# Crystals of space group I-42d selected by minimum optical phonon frequency

Among 14 crystals of space group I-42d, one with a minimum optical phonon frequency of 84 cm⁻¹ within 7 cm⁻¹ is sought. Candidates are calculated one after another using MACE-MPA-0 in MACE.

Already known for all candidates is the mean atomic mass, shown in the table below.

```
candidate,mean atomic mass (u)
B2SeC,28.2
Mg2GeO4,26.5
GaAgSe2,83.9
KInSe2,78.0
BePbN2,61.1
AgBO2,37.7
AlAgSe2,73.2
WSiC2,59.0
LiGaSe2,58.7
CuSnP2,61.1
InAgSe2,95.2
Al2TeC,48.4
B2CS,16.4
HfSe2,112.1
```

Earlier results for crystals of space group I-42d show that those with a higher mean atomic mass mostly have a lower minimum optical phonon frequency. This trend guides the choice of candidates. InAgSe2 is taken first and gives 28 cm⁻¹. A result below the target calls for a crystal with a lower mean atomic mass. The next candidate, KInSe2 (78.0 u), gives 46 cm⁻¹. A straight line through the last two results places the target at a mean atomic mass of about 41.7 u. Of the remaining candidates, AgBO2 comes closest (37.7 u) and gives 108 cm⁻¹. By a linear estimate, the target corresponds to a mean atomic mass of about 53.3 u. Al2TeC, whose mean atomic mass of 48.4 u is nearest among the remaining candidates, yields 86 cm⁻¹. This crystal thus meets the target of 84 cm⁻¹ within the tolerance and ends the search after four runs.